Which of 10 crystals that contain sulfur has a formation energy of -0.164 eV/atom, within 0.040 eV/atom? We calculate the formation energy one candidate at a time with PBEsol+D3(BJ) in the unnamed plane-wave code.

The following table gives the mean nearest-neighbour distance of the candidates, taken from earlier calculations.

```json
[
  {"candidate": "AlGaAg2S4 (I-4)", "mean nearest-neighbour distance (Å)": 2.307},
  {"candidate": "AlAuS2 (P6_3/mmc)", "mean nearest-neighbour distance (Å)": 2.296},
  {"candidate": "AgGaS2 (I-42d)", "mean nearest-neighbour distance (Å)": 2.320},
  {"candidate": "SO2 (Aea2)", "mean nearest-neighbour distance (Å)": 1.453},
  {"candidate": "Hg4Te3S (P-43m)", "mean nearest-neighbour distance (Å)": 2.641},
  {"candidate": "AlCuS2 (P6_3/mmc)", "mean nearest-neighbour distance (Å)": 2.174},
  {"candidate": "Hg4TeS3 (P-43m)", "mean nearest-neighbour distance (Å)": 2.566},
  {"candidate": "AlAgS2 (I-42d)", "mean nearest-neighbour distance (Å)": 2.304},
  {"candidate": "WMoS4 (P-6m2)", "mean nearest-neighbour distance (Å)": 2.384},
  {"candidate": "Sb2Te2S (R3m)", "mean nearest-neighbour distance (Å)": 2.868}
]
```

Among crystals that contain sulfur, a larger mean nearest-neighbour distance mostly goes with a higher formation energy, according to earlier results. This guides which candidate we try.

1. The first candidate is Hg4Te3S, and its formation energy comes out as -0.087 eV/atom.
2. Since the value is too high, we try Hg4TeS3, which has a smaller mean nearest-neighbour distance (2.566 Å). It gives -0.178 eV/atom.

So this crystal is the one we look for, found after two runs.